This page records a search for the strain along [0001] under uniaxial stress that brings the minimum direct gap of MgZnO2 (R-3m) to 2.167 eV (tolerance 0.010 eV), using PBEsol in VASP 6.6.1. I have -2, -1, 0, +1 and +2 % to choose from when setting up runs, and nothing in between.

I began with -2 % and got 2.284 eV.
Since the starting setting was already an extreme one and the result was too high, I could only move in one direction. The next run, with 0 %, gives 2.189 eV.
That step went the right way but not far enough, so I went further, to +1 %. It gives 2.136 eV.
I stopped here without a setting that works. The neighbours 0 % and +1 % give results on either side of 2.167 eV, and neither falls within the tolerance. 0 % comes closest with 2.189 eV. Interpolating linearly between them gives about +0.4 %.

All runs mentioned so far, in the order I made them:

```
strain (%),minimum direct gap (eV)
-2,2.284
0,2.189
1,2.136
```